Among 9 crystals that contain tin, the search looks for one with a mean nearest-neighbour distance of 3.007 Å (within 0.030 Å). Each candidate is calculated separately with WC in SIESTA 5.4.2.

The following table shows the mean atomic mass of all candidates, known in advance.

| candidate | mean atomic mass (u) |
|---|---|
| Ni3Ag3Sn2 (P-4m2) | 92.14 |
| SnC (zinc blende) | 65.36 |
| CoNi2Sn (F-43m) | 73.76 |
| Si2SnPb (P3m1) | 95.52 |
| Hf2TiSnO8 (I-42m) | 54.30 |
| HfSn3S8 (R-3m) | 65.92 |
| RbSnI3 (cubic perovskite) | 116.98 |
| Zr4Sn2CN (P-3m1) | 78.54 |
| Ge3Sn (Fm-3m) | 84.15 |

Among crystals that contain tin, earlier results suggest that a higher mean atomic mass mostly goes with a larger mean nearest-neighbour distance. The search uses this to choose the next candidate.

HfSn3S8 is calculated first, with a result of 2.571 Å.

Too low, so the next choice is Ge3Sn, whose mean atomic mass is higher (84.15 u). The result is 3.006 Å.

The search stops here, since this crystal is the one that was looked for.